In this example, the question is at which strain along [0001] under uniaxial stress the effective hole mass of MoSe2 (R3m) reaches 0.949 mₑ, within 0.009 mₑ. To answer it, we run calculations with vdW-DF-cx in SIESTA 5.4.2. These calculations start from structures that had already been relaxed with HSE06+D3. Keep in mind that runs can only be done at the following settings: -2, -1, 0, +1 and +2 %.

At +1 %, the first run comes out at 1.036 mₑ. Since the result is too high and a single run cannot show the direction, we try +2 % next, which gives 1.078 mₑ. From the last two runs, a linear estimate puts the target at roughly -1.1 %. We take -1 %, the nearest available setting, and obtain 0.949 mₑ. Here the result matches the target of 0.949 mₑ within the tolerance, and the search ends.